Target: a maximum zone-centre phonon frequency without LO shift of 591.8 cm⁻¹, within 20.0 cm⁻¹. Candidates: 16 crystals that contain zinc. Each is calculated in turn with CHGNet 0.3.0 in the chgnet package.

From earlier calculations, the mean nearest-neighbour distance is known for every candidate:

| candidate | mean nearest-neighbour distance (Å) |
|---|---|
| GdZn (CsCl type) | 3.1330 |
| ZnAl (Pmma) | 2.7841 |
| ZnSeO4 (P2/c) | 1.8121 |
| ZnHgSeS (R3m) | 2.4610 |
| Zn2SeS (P-4m2) | 2.3959 |
| MgZn4CdO6 (P3m1) | 2.0091 |
| Li2ZnCdP2 (P-4m2) | 2.5457 |
| LaScZnO4 (I4mm) | 1.9864 |
| ScZnGaO4 (R3m) | 1.9913 |
| Ca2Zn3O5 (Immm) | 2.0974 |
| ZnCdTe2 (P3m1) | 2.7297 |
| MgZn2O3 (P3m1) | 1.9970 |
| ZnS (wurtzite) | 2.3616 |
| TiZn (CsCl type) | 2.7272 |
| ZnPt3 (Cu3Au type) | 2.7815 |
| Zn4SeS3 (P3m1) | 2.3676 |

Among crystals that contain zinc, a larger mean nearest-neighbour distance has mostly gone with a lower maximum zone-centre phonon frequency without LO shift in earlier results. The choice follows this trend.

1. The first candidate is ZnPt3, with a maximum zone-centre phonon frequency without LO shift of 142.1 cm⁻¹.
2. Too low. Next comes MgZn4CdO6, with a smaller mean nearest-neighbour distance of 2.0091 Å. Result: 536.5 cm⁻¹.
3. Linear estimate: a mean nearest-neighbour distance of about 1.9008 Å. Nearest remaining candidate: LaScZnO4, at 1.9864 Å. Result: 732.5 cm⁻¹.
4. Too high. Next comes MgZn2O3, with a larger mean nearest-neighbour distance of 1.9970 Å. Result: 551.4 cm⁻¹.
5. Since the value is too low, ScZnGaO4 is tried next for its smaller mean nearest-neighbour distance of 1.9913 Å. It gives 596.2 cm⁻¹.

The result lies within the tolerance, so this is the crystal being sought.